Which biaxial strain in the (001) plane brings the in-plane stress of Pb2SeS (P4/mmm) to 1.92 GPa? We accept results within 0.20 GPa. Each run is done with VASP at the r2SCAN level. Only the settings -1.5, -0.75, +0.75 and +1.5 % are available for runs.

The search begins at +0.75 %, with a result of 1.03 GPa.

The search stands at a value that is too low. It is known that more stretching needs more tensile stress. Following that, the next setting is +1.5 %. It gives 1.96 GPa.

The result falls within the tolerance. The search is done, with two runs in total.